The task is to find the strain along [100] under uniaxial stress that puts the band gap of TiGeO4 (Pmmm) at 2.90 eV, with a tolerance of 0.01 eV. We calculate with HSE06, using VASP. Before these calculations, the structures had been relaxed with PBE. The available settings are -2, -1, 0, +1 and +2 %. There are no runs at any other setting.

At 0 %, the result is 2.97 eV. +2 % next, since the result is too high and a single run shows no direction. It gives 2.85 eV.

A linear estimate from the last two runs gives about +1.2 %. The closest available setting is +1 %, and it gives 2.91 eV. That is close enough to 2.90 eV, within the tolerance, so the search ends after three runs.

The table below repeats each run from the text above, in chronological order.

```
strain (%)	band gap (eV)
0	2.97
2	2.85
1	2.91
```